Runs at different values of the biaxial strain in the (0001) plane were performed with MACE-MPA-0 in MACE in order to bring the density of LaGaO3 (R-3c) to 7.095 g/cm³, within 0.010 g/cm³. The settings accessible to the calculations are restricted to -1.5, -0.75, 0, +0.75 and +1.5 %.

The first calculation, at +0.75 %, gives 6.957 g/cm³.

Because stretching a crystal usually lowers its density, and the current value is too low, the search was moved to -0.75 %. There, 7.095 g/cm³ was obtained.

The target of 7.095 g/cm³ is met at -0.75 %, where 7.095 g/cm³ is obtained.